Among 12 crystals of space group Cmcm, we look for one whose density equals 2.6 g/cm³, within 0.2 g/cm³, calculating one candidate after another with PET-OMat-S in UPET.

The table below lists the known mean atomic mass for every candidate.

```
candidate  mean atomic mass (u)
LiH2BrO                      21
Na2MoO4                      29
Sb3N5                        54
NdAl2Ni                      64
NaBF4                        18
MgCdHF3                      32
Co3SiGe                      56
MnGa6                        68
HfGe2                       108
LiH2IO                       30
Na2LiTe3                     73
LiH2ClO                      12
```

Earlier results for crystals of space group Cmcm show that those with a higher mean atomic mass mostly have a higher density. This guides the choice of the next candidate. The first candidate is HfGe2, with a density of 9.9 g/cm³. To bring the result down toward the target, we choose a lower mean atomic mass: LiH2BrO with 21 u, giving 2.7 g/cm³. That identifies the crystal in question, which ends the search after two runs.